Which of 13 crystals that contain indium has a minimum direct gap of 0.91 eV, within 0.03 eV? The minimum direct gap is calculated with PBE+D2 in Quantum ESPRESSO, one candidate at a time. The structures were not relaxed with the same method: that step was done earlier with PBE+D3(BJ).

The following table gives the known mean atomic mass of each candidate.

```
candidate           mean atomic mass (u)
Ga3InSe4 (P3m1)                       80
In8Te3Se3S2 (P3m1)                   100
Ga3InTe4 (P3m1)                      104
InTe (P6_3/mmc)                      121
GaIn3Se3S (P3m1)                      85
GaInSe2 (R3m)                         86
GaInSe2 (P3m1)                        86
In2SeS (P-3m1)                        85
Ga3InS4 (P3m1)                        57
MgIn2Se4 (spinel)                     81
GaInS2 (R3m)                          62
MgIn2Se4 (R-3m)                       81
GaInO2 (R3m)                          54
```

We can be guided by a trend seen before in crystals that contain indium: those with a higher mean atomic mass mostly have a smaller minimum direct gap. For the first candidate, Ga3InS4, we obtain a minimum direct gap of 1.20 eV. We are above the target, so we move to Ga3InSe4, with a higher mean atomic mass of 80 u. Its result is 0.54 eV. Drawing a straight line through the last two points, we expect the target near a mean atomic mass of 67 u. The closest remaining candidate is GaInS2, at 62 u, which yields 0.93 eV. This crystal meets the requirement, and we stop here after three runs.